Cu2PF (R-3m): locating a target density as a function of pressure

The pressure at which the density of Cu2PF (R-3m) reaches 6.165 g/cm³, within 0.020 g/cm³, is determined from PBEsol calculations performed with VASP 6.6.1. Only the settings 0, 2, 4 and 6 GPa were accessible to the calculations.

The first run, at 0 GPa, gives 6.038 g/cm³. Because pressure raises the density and the current value was too low, 4 GPa was chosen for the next run, giving 6.277 g/cm³. A straight line through the last two runs reaches the target at about 2.1 GPa. The nearest available setting, 2 GPa, gives 6.161 g/cm³. The tolerance is therefore satisfied, and the search was completed after three runs.